We want the biaxial strain in the (0001) plane at which Al4GaAs4P (R3m) has a maximum zone-centre phonon frequency without LO shift of 420.43 cm⁻¹, with a tolerance of 0.70 cm⁻¹. Each run is a PBE calculation in VASP 6.6.1. Only the following settings can be used in a run: -2, -1, 0, +1 and +2 %.

Starting at 0 %, the calculation gives 423.50 cm⁻¹.

The result is too high, and one point does not give a direction. A second run at -2 % gives 431.55 cm⁻¹.

The linear estimate from the last two runs is about +0.8 %. At +1 %, the nearest available setting, the result is 420.29 cm⁻¹.

The result meets the target of 420.43 cm⁻¹ within the tolerance. The search stops here.